### Identifying a crystal with a specified volume per atom among crystals that contain silicon

Among 16 crystals that contain silicon, we searched for one with a volume per atom of 24.868 Å³ to within 0.600 Å³. Each candidate was calculated in turn with PET-OMAD-S as implemented in UPET 0.3.1. The table below gives the known mean atomic mass for each candidate.

```
candidate         mean atomic mass (u)
TiPt3Si4 (Pm)                       93
Si8Ge6SnC (Cm)                      49
Si5Sn3 (P3m1)                       62
GaAgSiSe4 (I-4)                     75
Si2GeN4 (R3m)                       26
ZrTaNbSi6 (P2)                      59
Si3SnO8 (P3)                        28
HfFeSi (Pnma)                       87
ZrSiGeC (P3m1)                      51
HfSi3O8 (C2/m)                      33
TiSi2 (Cmcm)                        35
CoNiMoSi6 (I4mm)                    42
Y3Si2Cl (P-3m1)                     60
SiSn (Pmm2)                         73
ZrTiSi2 (Pmmn)                      49
Si9C5 (R3m)                         22
```

In earlier results for crystals that contain silicon, crystals whose mean atomic mass is higher mostly have a larger volume per atom. We rely on this trend when selecting candidates. The first calculation, for Si9C5, gave 12.270 Å³. Since the value was below the target, we chose a crystal with a higher mean atomic mass. The choice was SiSn, at 73 u, which gave 26.682 Å³. A linear estimate from the last two results places the target near a mean atomic mass of 67 u. The closest remaining candidate is Si5Sn3 (62 u), which gave 24.788 Å³. It is therefore the crystal that was looked for. The search required three runs.